I wanted to find the pressure at which MgV2O6 (C2/m) has a band gap of 3.587 eV, give or take 0.004 eV, and used HSE03 in VASP to get there. All geometries had been relaxed with PBEsol before I ran these calculations. Runs are only possible at 0, 2, 4 and 8 GPa, so I'll stick to those.

First I tried 0 GPa. That gives 3.728 eV.

With the first run placed at one end of the range of settings and its result too high, all remaining candidates lie on a single side. Among them, 2 GPa comes next, and it gives 3.614 eV.

That step went the right way but not far enough, so I went further, to 8 GPa. It gives 3.589 eV.

That meets the target within the tolerance, after three runs.